Finding the biaxial strain in the (100) plane at which AlSb (Pmmn) reaches a wanted maximum zone-centre phonon frequency without LO shift

Using VASP 6.6.1 with PBE, we search for the biaxial strain in the (100) plane at which the maximum zone-centre phonon frequency without LO shift of AlSb (Pmmn) equals 215 cm⁻¹, allowing 2 cm⁻¹. Runs can be performed at -1.6, -0.8, +0.8 and +1.6 %, but not at any intermediate setting.

Starting at -1.6 %, we obtain 222 cm⁻¹. The first run used an end setting of the range and gave a value that is too high, so only settings on one side remain. We therefore continue with -0.8 %, which gives 214 cm⁻¹.

This lies within the tolerance, which completes the search. Between the calculated points, a value of exactly 215 cm⁻¹ corresponds to about -0.900 %.